Finding the pressure that gives Si4Ge2SnC3 (R3m) a chosen mean nearest-neighbour distance

The mean nearest-neighbour distance of Si4Ge2SnC3 (R3m) is to be brought to 2.0457 Å, within 0.0010 Å, by choosing the pressure. GFN1-xTB calculations in tblite are used. Calculations are available only at 0, 2, 4, 6 and 8 GPa.

The first run is made at 0 GPa. The result is 2.0520 Å.
The last result was too high. In general, pressure usually brings the atoms closer together. This led to 2 GPa as the next setting, with a result of 2.0456 Å.
This is close enough to the target. The search took two runs in all.